Selection of a crystal with a given Young's modulus from crystals that contain zinc

Among 12 crystals that contain zinc, a crystal with a Young's modulus of 34.2 GPa (tolerance 3.0 GPa) is sought. Each candidate is calculated separately with rVV10 in the unnamed plane-wave code.

The candidates and their mean nearest-neighbour distance, as obtained in earlier calculations:

| candidate | structure | mean nearest-neighbour distance (Å) |
|---|---|---|
| MnZnBr2Cl2 | C2/m | 2.560 |
| ZnCl2 | R-3m | 2.497 |
| Zn2Al2Se5 | P-3m1 | 2.482 |
| ZnS | P6_222 | 2.406 |
| ZnWO4 | C2/c | 1.867 |
| ZnCdC2N4 | P-3m1 | 1.504 |
| ZnHg2S3 | P1 | 2.376 |
| ZnGa2SiAs4 | I-42m | 2.442 |
| ZnAl2SiAs4 | I-42m | 2.437 |
| ZnSiSe3 | R-3 | 2.438 |
| ZnSnS2 | Pm | 2.395 |
| ZnCoSe2 | P-4m2 | 2.499 |

Among crystals that contain zinc, a larger mean nearest-neighbour distance has mostly gone with a lower Young's modulus in earlier results. The next candidate is chosen on this basis. For ZnS, the first crystal calculated, the Young's modulus comes out as 99.0 GPa. Since the value exceeds the target, the search moves to a larger mean nearest-neighbour distance. MnZnBr2Cl2, at 2.560 Å, gives 28.1 GPa. The two most recent results, on a straight line, reach the target at a mean nearest-neighbour distance of approximately 2.547 Å. Calculated next: ZnCoSe2 (2.499 Å), with 34.5 GPa. This crystal is the one sought, and the search ends.